This section looks for the strain along [100] under uniaxial stress at which the mean nearest-neighbour distance of MgMnSO (Cm) comes to 2.234 Å (to within 0.001 Å). The calculations use PBE in VASP. Runs are possible at 0, +1.2, +2.4 and +3.6 % and at no other settings.

We begin at 0 %, which gives 2.221 Å. The value so far is too low. Since stretching a crystal usually moves its atoms apart, the next setting to try is +1.2 %, which gives 2.228 Å. A straight line through the last two runs reaches the target at about +2.2 %. The nearest available setting is +2.4 %, which gives 2.234 Å. Since this is close enough to 2.234 Å, the search ends at this point.